# Crystals of space group Fd-3m: screening by band gap

Which of 8 crystals of space group Fd-3m has a band gap of 3.0 eV, within 0.1 eV? The band gap is calculated with PBEsol in FLEUR, one candidate at a time. Structures used here come from an earlier relaxation with LDA. The mean atomic mass is already known for each candidate:

| candidate | mean atomic mass (u) |
|---|---|
| MgZnO2 | 30.42 |
| Cu | 63.55 |
| TiO2 | 26.62 |
| Ni | 58.69 |
| GeO2 | 34.88 |
| Co | 58.93 |
| TaNbC2 | 74.47 |
| Hf3N4 | 84.50 |

In earlier results for crystals of space group Fd-3m, those whose mean atomic mass is higher mostly have a smaller band gap. The selection follows this rule, restricted to crystals of space group Fd-3m.

1. Hf3N4 comes first and gives 0.7 eV.
2. Below target, so a lower mean atomic mass is needed. Ni, at 58.69 u, gives 0.0 eV.
3. The result for Ni moved away from the target, against the rule of thumb, so the mean atomic mass is not all that counts. The search continues. The next candidate, TiO2, has a lower mean atomic mass of 26.62 u and gives 3.4 eV.
4. Linear estimate: a mean atomic mass of about 30.39 u. The nearest remaining candidate, MgZnO2 (30.42 u), gives 2.9 eV.

The search stops here, since this crystal meets the target. Total: four runs.